**The mean nearest-neighbour distance of TiO2 (P4_2/mnm) as a function of thickness of a film with (110) faces: work so far**

For TiO2 (P4_2/mnm), the task is to tune the thickness of a film with (110) faces until the mean nearest-neighbour distance is 1.890 Å, within 0.001 Å. Each setting is calculated with Buckingham in LAMMPS. The available settings are 6.4, 9.7, 12.9 and 16.1 Å, and any answer must come from this list.

A first run at 9.7 Å yields 1.905 Å. The value is above the target. With only one point we cannot yet see the direction, so the next run was at 6.4 Å, giving 1.890 Å. The value is within the tolerance, and we stopped the search at this point, after two runs in total.